This run series determines the biaxial strain in the (110) plane at which the density of Ga2Pt (antifluorite) reaches 10.441 g/cm³, within 0.010 g/cm³. Each run is a PBE calculation in CP2K 2026.2. Only the settings -3, -2, -1 and 0 % are available for runs.

The search starts at −1 %. The result is 10.261 g/cm³.

The value so far is too low. Since stretching a crystal usually lowers its density, the next setting is taken from the side this points to. That setting is −3 %. It gives 10.448 g/cm³.

This value lies within the tolerance. The search is complete after two runs.